To find which of 12 crystals that contain gallium reaches a maximum zone-centre phonon frequency without LO shift of 710.67 cm⁻¹, to within 20.00 cm⁻¹, the candidates go through LDA calculations in CP2K one at a time.

Earlier calculations supply one number per candidate, the bulk modulus:

| candidate | structure | bulk modulus (GPa) |
|---|---|---|
| GaInSb2 | R-3m | 63.43 |
| AlGaInN3 | P3m1 | 175.99 |
| GaInAs2 | P3m1 | 64.28 |
| GaS | P6_3/mmc | 38.93 |
| GaAlN2 | R3m | 159.53 |
| Ga3InTe2Se2 | P3m1 | 29.72 |
| LaAlGa | P-6m2 | 73.39 |
| AlGa2InBi2As2 | Pm | 54.64 |
| GaInBiP | Pmm2 | 56.07 |
| AlGa2SbP2 | P3m1 | 74.09 |
| GaBP2 | P3m1 | 116.49 |
| AlGaSbAs | I2_12_12_1 | 64.17 |

Among crystals that contain gallium, a higher bulk modulus has mostly gone with a higher maximum zone-centre phonon frequency without LO shift in earlier results, and the search uses this to pick candidates. First up is GaInBiP, which gives 298.55 cm⁻¹. The result lies below the target. We move to a crystal with a higher bulk modulus, GaAlN2 (159.53 GPa), and get 723.70 cm⁻¹. This crystal meets the target, and the search stops here.